Which of 12 crystals of space group I4mm has a formation energy of -2.5559 eV/atom, within 0.0900 eV/atom? The formation energy is calculated for one candidate at a time. The calculations use PBE in CP2K 2026.2.

The table below shows the known mean atomic mass of each candidate.

| candidate | mean atomic mass (u) |
|---|---|
| HfMoSe5 | 95.61 |
| TaSbSe5 | 99.65 |
| BaCaRuO4 | 48.92 |
| HfMoO5 | 50.63 |
| HfMoS5 | 62.11 |
| YCu2SiGe | 63.34 |
| Sr3HfVO7 | 50.36 |
| Hf4Mo3C3N4 | 78.13 |
| KLaCrO4 | 42.00 |
| Sn4PbTe4Se | 127.14 |
| NaYVO4 | 32.40 |
| LaAl3Ag | 65.55 |

Among crystals of space group I4mm, a higher mean atomic mass mostly goes with a higher formation energy. Earlier results show this. We use it to pick the next candidate.

First comes Sn4PbTe4Se. Its result is -0.3240 eV/atom. The value is too high. The next crystal, LaAl3Ag, has a lower mean atomic mass: 65.55 u. It gives -0.4313 eV/atom. This lies above the target. A lower mean atomic mass should help. NaYVO4 is taken next, with a mean atomic mass of 32.40 u. The result is -2.6073 eV/atom. The value lies within the tolerance. The crystal we wanted has been found.